The band gap of 9 crystals that contain aluminium is computed candidate by candidate at the WC level in SIESTA 5.4.2 until a value of 4.824 eV within 0.200 eV is obtained. All calculations were carried out on structures previously relaxed with LDA.

For every candidate, the mean atomic mass is already available and is listed below.

| candidate | mean atomic mass (u) |
|---|---|
| ScAlInN3 (C2/m) | 38 |
| AlGa2InS6 (R3) | 47 |
| Ti2AlGa (Pmm2) | 48 |
| LaAlO3 (R-3) | 43 |
| LuAlO3 (R-3) | 50 |
| ScAlO3 (R-3) | 24 |
| YAlO3 (R-3) | 33 |
| Ta2NbAl9 (C2/m) | 58 |
| La2AlRuO6 (P4/mmm) | 50 |

Earlier results for crystals that contain aluminium show that a higher mean atomic mass mostly goes with a smaller band gap, and this trend is used to guide the choice of candidates.

Calculation of the first candidate, AlGa2InS6, gives 1.127 eV. A lower mean atomic mass is sought next because the value is too low, and YAlO3, with a mean atomic mass of 33 u, gives 4.787 eV. This crystal is therefore the one sought, and the search was ended after two runs.